For VIn2PO8 (Amm2), the biaxial strain in the (001) plane is sought at which the minimum direct gap comes to 3.524 eV, with a tolerance of 0.020 eV. Each run is an r2SCAN calculation in GPAW. Calculations are available only at 0, +1.2, +2.4 and +3.6 %.

Beginning at 0 %, the calculation returns 3.740 eV. A value that is too high at the extreme setting of the range leaves only one direction open. The search continued with +2.4 % and obtained 3.527 eV. This satisfies the tolerance around the target 3.524 eV, and the search concludes after two runs.